Which of 10 crystals of space group R3m that contain nitrogen has a minimum optical phonon frequency of 167.23 cm⁻¹, within 3.00 cm⁻¹? The minimum optical phonon frequency is calculated for one candidate at a time with LDA in VASP.

Before the search starts, the volume per atom of the candidates is already available from earlier calculations. The values are collected here.

\begin{tabular}{lr}
\hline
candidate & volume per atom (Å³) \\
\hline
ZnSiN2 & 10.224 \\
B2PN & 8.557 \\
CdGeN2 & 13.288 \\
Al2PN & 14.682 \\
InBN2 & 10.174 \\
AlBSbN & 14.180 \\
AlBAsN & 12.158 \\
ZnSnN2 & 13.171 \\
MgSnN2 & 13.718 \\
ZnGeN2 & 11.221 \\
\hline
\end{tabular}

The choice of candidates is guided by a trend seen in earlier results for crystals of space group R3m that contain nitrogen: where the volume per atom is larger, the minimum optical phonon frequency is mostly lower. We start with MgSnN2. Its minimum optical phonon frequency comes out as 120.31 cm⁻¹. Since the value is too low, the next crystal should have a smaller volume per atom. The choice is AlBAsN, at 12.158 Å³, and it yields 153.50 cm⁻¹. From the last two points, a straight line suggests a volume per atom of about 11.513 Å³. Among those left, ZnGeN2 is closest at 11.221 Å³. Its result is 122.70 cm⁻¹. ZnGeN2 takes the value further from the target, not closer, which shows that the volume per atom is only part of the picture. The search carries on. Because the last result falls short of the target, InBN2 is taken next for its smaller volume per atom of 10.174 Å³. Its result is 168.59 cm⁻¹. The deviation is within the tolerance. The crystal sought has therefore been found after four runs.